Looking through crystals of four elements for the right Debye temperature

I went looking among 8 crystals of four elements for one with a Debye temperature of 579.92 K (tolerance 20.00 K), running UPET with PET-OMat-S+D3(BJ) on one candidate after another.

I already had the mean nearest-neighbour distance of every candidate from previous calculations, listed below.

```
candidate,mean nearest-neighbour distance (Å)
AlGa2In3Sb6 (P3m1),2.72
TlAgHg2Te4 (I-42m),2.80
Y2ScInN4 (Cccm),2.33
Al2Ga2BP5 (R3m),2.23
Ga3InSbAs3 (Cm),2.50
Cd3TeSeS (P3m1),2.64
YAlInN3 (C2/m),2.20
Li2WSnO6 (R3),1.95
```

Among crystals of four elements, a larger mean nearest-neighbour distance has mostly gone with a lower Debye temperature in earlier results. I let that steer which candidate to try. First up was Al2Ga2BP5, at 503.27 K. As the last result was too low, the search moved to a smaller mean nearest-neighbour distance and took YAlInN3 (2.20 Å), giving 595.92 K. So this one fits, and I did not need to look further.